The question was which of 9 crystals that contain arsenic would reach a minimum direct gap of 0.68 eV, to within 0.06 eV. To answer it, the minimum direct gap was calculated for one candidate after another with revPBE, using GPAW. Before these calculations, all structures had been relaxed with PBEsol.

For all candidates, the mean atomic mass was already available, as shown in the table.

```
candidate          mean atomic mass (u)
Ga2AsP (Cm)                        61.3
KZnAs (P6_3/mmc)                   59.8
Ga2In2As3P (P3m1)                  78.1
BAs (zinc blende)                  42.9
Mg3AsP (Cmme)                      35.8
Al3Ga2AsP4 (Cm)                    41.9
AlGa2InAs4 (Cm)                    72.6
FeAsS (P2_1/c)                     54.3
Fe2SbAsS2 (P-1)                    62.1
```

For crystals that contain arsenic, earlier results had shown that a higher mean atomic mass mostly went with a smaller minimum direct gap. The next candidate was chosen with this in mind.

For the first candidate, BAs, the minimum direct gap was 3.45 eV. Since the result was above the target, I moved to a higher mean atomic mass and took AlGa2InAs4 (72.6 u). This gave 0.54 eV. This was too low, so a crystal with a lower mean atomic mass was chosen next: Fe2SbAsS2, whose mean atomic mass was 62.1 u. It gave 0.71 eV. This matched the target of 0.68 eV, and the search was stopped.